The effective hole mass is to be calculated, candidate by candidate, for 9 crystals that contain calcium until one matches 0.34 mₑ within 0.04 mₑ. All runs use PBE in GPAW. Before the calculations, each crystal structure was relaxed with PBEsol.

The table lists the minimum direct gap for every candidate, taken from previous calculations.

```
candidate	minimum direct gap (eV)
CaMg2BiP (P3m1)	0.691
Ca4As2O (I4/mmm)	1.408
CaPbS2 (R-3m)	1.734
BaCaHf2O6 (I-42m)	4.186
SrCaTi2O6 (Amm2)	2.475
CaSe (rock salt)	2.968
BaCa2Ti3O9 (Cmmm)	2.114
CaTi2SnO6 (Pmm2)	1.965
CaSi6N8 (Imm2)	3.576
```

The choice of the next candidate follows a trend seen in earlier results for crystals that contain calcium: a larger minimum direct gap mostly accompanies a larger effective hole mass. The search begins with BaCaHf2O6. Its calculated effective hole mass is 1.25 mₑ. The value is too high. Next comes BaCa2Ti3O9, with a smaller minimum direct gap of 2.114 eV, giving 1.16 mₑ. This is too high, so a crystal with a smaller minimum direct gap follows: CaMg2BiP, with 0.691 eV. It gives 0.22 mₑ. Too low: the next candidate needs a larger minimum direct gap. Ca4As2O, at 1.408 eV, yields 0.34 mₑ. With the target of 0.34 mₑ met, this crystal is the one sought, found after four runs.